This study identifies, by calculation, the biaxial strain in the (001) plane required for the mean nearest-neighbour distance of ZrHfSi2O8 (I-4m2) to equal 1.6923 Å within 0.0020 Å. All runs use LDA as implemented in the unnamed plane-wave code. The settings considered here are limited to -3, -1.5, 0, +1.5 and +3 %.

The first calculation, at -3 %, gives 1.6786 Å. The result to date is too low. It is established that stretching a crystal usually moves its atoms apart, so the search continues with 0 %, for which a value of 1.6988 Å is obtained. A straight line through the last two runs reaches the target at approximately -1.0 %. The nearest available setting, -1.5 %, gives 1.6886 Å. No admissible setting is found: -1.5 % and 0 % are neighbouring settings whose results bracket 1.6923 Å, but neither lies within the tolerance. The nearest result, 1.6886 Å, is obtained with -1.5 %, and a straight line between the two results reaches the target at about -1.0 %.